Out of 14 films that contain gallium, I wanted one whose ionisation energy came to 5.13 eV within 0.04 eV. I ran WC calculations in GPAW, one candidate after another. Before these runs, the structures had already been relaxed with r2SCAN. Earlier calculations had given the band gap for every candidate, listed below.

| candidate | crystal structure | film | band gap (eV) |
|---|---|---|---|
| Ga5As2P3(100) | C2 | 17.5 Å | 1.05 |
| Ga2InP3(110) | Cmc2_1 | 3.9 Å | 2.19 |
| Ga3In2Sb5(100) | Imm2 | 4.4 Å | 1.07 |
| GaInAsN(11-20) | P3m1 | 3.8 Å | 1.91 |
| GaCuS2(110) | I-42d | 7.5 Å | 1.46 |
| Ga2AsN(11-20) | R3m | 5.4 Å | 0.34 |
| Ga3AsN2(010) | Cmc2_1 | 8.9 Å | 1.22 |
| GaAlN2(100) | Pca2_1 | 13.6 Å | 2.25 |
| GaIn2SbAs2(010) | Imm2 | 19.3 Å | 0.29 |
| Ga2In3As5(100) | Imm2 | 4.2 Å | 1.61 |
| Ga2InAs2P(100) | Imm2 | 8.1 Å | 1.15 |
| GaAs(110) | zinc blende | 12.1 Å | 0.86 |
| AlGaSbAs(11-20) | R3m | 8.3 Å | 0.85 |
| GaTlSe2(100) | I4/mcm | 8.0 Å | 0.80 |

I relied on a trend seen in earlier results for films that contain gallium: a larger band gap mostly came with a higher ionisation energy.

The search began with GaIn2SbAs2(010), for which I got 4.55 eV. The result was below the target, so the next candidate needed a larger band gap. I chose Ga3AsN2(010) (1.22 eV), which gave 5.25 eV. Too high, so I moved to a smaller band gap and tried Ga5As2P3(100), whose band gap is 1.05 eV. The result was 4.76 eV. From a linear estimate based on the last two results, the target corresponded to a band gap of roughly 1.18 eV. The closest remaining candidate was Ga2InAs2P(100), at 1.15 eV, which gave 5.13 eV. Since that was close enough to 5.13 eV, this crystal was the one sought.